### Finding the pressure that gives HfPbSO2 (P4/mmm) the wanted change in volume per atom

So here's the problem: for HfPbSO2 (P4/mmm), what pressure gives a change in volume per atom of -4.89 %, to within 0.30 %? We'll work it out with PBE calculations in CP2K. Runs exist for 3, 6, 9 and 12 GPa. Those are the only settings we can pick from.

The first run, at 9 GPa, gives -6.66 %. That's too low, but one run doesn't tell us which way to go, so we try 12 GPa next. It gives -8.41 %. A linear estimate from the last two points puts the target near 6.0 GPa. So we go to 6 GPa, the closest available setting, and get -4.72 %. That is within the tolerance, so the search ends here, after three runs.